Target: a mean nearest-neighbour distance of 2.270 Å, within 0.020 Å, from a pool of 11 crystals of space group P-6m2. Each run covers one candidate, using PBEsol in GPAW 26.7.0. Each candidate's mean atomic mass is known beforehand and given below.

```
candidate  mean atomic mass (u)
Cu3SbP                       69
Li2CuAgS2                    42
Mn2AsN                       50
MnAlIn2O6                    41
KSr2AsI2                     91
TiMo3C4                      48
In2Ni3Pd                     85
HfCrN2                       65
Ti4AlCdC2                    44
Al2Co3Ir3                   101
TiAl2W3C2                    85
```

Among crystals of space group P-6m2, a higher mean atomic mass has mostly gone with a larger mean nearest-neighbour distance in earlier results, and the search uses this as a guide.

A first run on MnAlIn2O6 yields 1.960 Å.

With the result too low, we turn to HfCrN2, which has a higher mean atomic mass (65 u). Result: 2.106 Å.

The linear estimate from the last two results is a mean atomic mass of about 92 u. KSr2AsI2, with 91 u, is nearest among those left and gives 3.278 Å.

A linear estimate based on the last two results gives a mean atomic mass of about 69 u. Of the remaining crystals, Cu3SbP is closest at 69 u, and its result is 2.268 Å.

Target met: Cu3SbP yields 2.268 Å, using four runs in total.